Using r2SCAN in VASP, we calculate the minimum direct gap of 14 crystals of space group R-3 one at a time until one reaches 6.369 eV, within 0.200 eV. The crystal structures entering these calculations had been relaxed with PBEsol in a prior step. We start from the mean atomic mass of the candidates, which is known and listed here.

| candidate | mean atomic mass (u) |
|---|---|
| CaZnC2O6 | 22.5 |
| Li16Ta2As8O | 40.3 |
| NaNbO3 | 32.8 |
| CoSnO3 | 45.1 |
| Ba2Zr2Ti3O12 | 41.7 |
| MgTiBi2O6 | 58.6 |
| Al3GaSe6 | 62.4 |
| La2ZrZnO6 | 53.0 |
| La2ScAlO6 | 44.6 |
| LiNbO3 | 29.6 |
| CuBiC2O6 | 39.3 |
| Li8HfO6 | 22.0 |
| TiZnCl6 | 40.7 |
| KNbO3 | 36.0 |

Among crystals of space group R-3, a higher mean atomic mass has mostly gone together with a smaller minimum direct gap in earlier results, and the search makes use of this.

For MgTiBi2O6, the first candidate, the calculated minimum direct gap is 2.941 eV. This is too low, so a crystal with a lower mean atomic mass is chosen next: KNbO3, with a mean atomic mass of 36.0 u. It gives 4.412 eV. Being below the target, this result leads us to CaZnC2O6, which has a lower mean atomic mass of 22.5 u. The calculation returns 5.644 eV. As the value is too low, the next candidate should have a lower mean atomic mass. For Li8HfO6, with 22.0 u, the calculation gives 6.411 eV. Since this result falls within the tolerance, this is the crystal that was sought, found after four runs.